**Which of the crystals that contain bismuth has the wanted width of the top valence band**

The question is which of 8 crystals that contain bismuth has a width of the top valence band of 1.23 eV to within 0.07 eV. The width of the top valence band is obtained candidate by candidate from PBEsol calculations in the unnamed code. For reference, the table lists the volume per atom of each candidate, taken from earlier calculations.

| candidate | structure | volume per atom (Å³) |
|---|---|---|
| BiB | zinc blende | 20.3 |
| CaMg2Bi2 | P-3m1 | 29.5 |
| BiVO4 | I4_1/a | 12.6 |
| TlBiS2 | R-3m | 26.1 |
| Ba2TaBiO6 | C2/m | 15.5 |
| BiOF | P4/nmm | 14.3 |
| AlBiO3 | R3c | 11.0 |
| Bi2SiO5 | Cmc2_1 | 13.8 |

Among crystals that contain bismuth, a larger volume per atom has mostly gone together with a larger width of the top valence band in earlier results. This trend, which we apply only within crystals that contain bismuth, guides our choice.

1. The search starts with BiVO4, for which the result is 0.80 eV.
2. That is too low, so the next candidate should have a larger volume per atom: Ba2TaBiO6, with 15.5 Å³, which gives 1.37 eV.
3. On a straight line through the last two points, the target corresponds to a volume per atom of about 14.8 Å³. We therefore take BiOF, whose volume per atom of 14.3 Å³ is the closest left, and obtain 1.04 eV.

After three runs, the search stops without finding the crystal it was meant to find. The rule behind the search and the values obtained so far place the wanted volume per atom between 14.3 Å³ and 15.5 Å³, but no remaining candidate has a volume per atom in that range. Of the crystals computed, Ba2TaBiO6 came closest, with 1.37 eV.